Goal: among 10 crystals that contain gallium, find one whose band gap is 6.05 eV within 0.06 eV. Calculations use revPBE+D3(BJ) in CP2K 2026.2, one crystal at a time.

Here is the mean nearest-neighbour distance of each candidate, taken from earlier calculations.

```
candidate,mean nearest-neighbour distance (Å)
AlGaIn2Se6 (P-6m2),2.5591
Al3GaAs2N2 (Fmm2),2.0734
AlGa2InS6 (R3),2.3835
LaGa2 (P6/mmm),2.7499
AlGaF6 (R-3),1.8337
GaInSb2 (P-4m2),2.7054
Ga2AsP (P-4m2),2.3805
Ga4InP5 (I-4m2),2.3711
Ga2S3 (R-3c),2.3710
GaIn2BiSb2 (Cm),2.7288
```

We use a trend from earlier results for crystals that contain gallium: where the mean nearest-neighbour distance is larger, the band gap is mostly smaller.

We start with Ga2S3, which gives 0.72 eV. Below target. AlGaF6 has a smaller mean nearest-neighbour distance, 1.8337 Å, and gives 6.02 eV. That matches 6.05 eV. The search ends after two runs.